Which of these 11 crystals of space group I-42d that contain arsenic has a minimum optical phonon frequency of 95.73 cm⁻¹, give or take 2.00 cm⁻¹? We go through them one by one, computing the minimum optical phonon frequency with PBEsol in the unnamed code.

Earlier calculations provide the volume per atom for all of the candidates, collected in this table:

```
candidate,volume per atom (Å³)
SiPbAs2,24.153
GePbAs2,25.278
In2BiAs,32.664
BeGeAs2,19.571
MgSiAs2,23.298
GaAlAs2,22.763
BeSnAs2,21.891
CdSiAs2,23.651
CdGeAs2,24.966
SiSnAs2,23.148
CaSiAs2,23.347
```

For crystals of space group I-42d that contain arsenic, earlier results show that the volume per atom and the minimum optical phonon frequency mostly move in opposite directions, with a larger volume per atom going along with a lower minimum optical phonon frequency, and that guides the search.

First up is In2BiAs, which gives 28.81 cm⁻¹. We're below the target, so we pick CaSiAs2, whose volume per atom of 23.347 Å³ is smaller. That gives 56.89 cm⁻¹. The value is too low. The next choice is therefore BeGeAs2, which has a smaller volume per atom of 19.571 Å³, and its result is 95.21 cm⁻¹. With that result, close to 95.73 cm⁻¹, this crystal is the one the search was looking for.